Which of 8 films that contain silicon has a work function of 4.890 eV, to within 0.050 eV? We calculate the work function with r2SCAN in the unnamed code, one candidate at a time. Earlier calculations have already provided the mean nearest-neighbour distance for all candidates. They are collected in the following table.

```
candidate       crystal structure                    film  mean nearest-neighbour distance (Å)
Hf3Si2(101)                P4/mbm                   4.8 Å                                 2.61
ZrTiSi2(010)                    –  8 Å, Zr at the surface                                 2.64
NiSi2(110)               fluorite                  13.5 Å                                 2.29
Ni3Si(311)             Cu3Au type                   4.2 Å                                 2.24
TiNiSi(001)                  Pnma                   7.0 Å                                 2.37
IrRuSiGe(110)                P4mm                   4.1 Å                                 2.52
CoNiSi4(10-10)               R-3m                   6.5 Å                                 2.27
BaPdSiGe2(100)               I4mm                   9.0 Å                                 2.68
```

Among films that contain silicon, a larger mean nearest-neighbour distance has mostly gone together with a smaller work function in earlier results, and this guides our choice.

The search opens with NiSi2(110). Its work function is 4.702 eV. We fall short of the target, so the next candidate is Ni3Si(311), with a smaller mean nearest-neighbour distance of 2.24 Å. Its result is 4.904 eV. This value is within the tolerance, so this crystal is the one we wanted.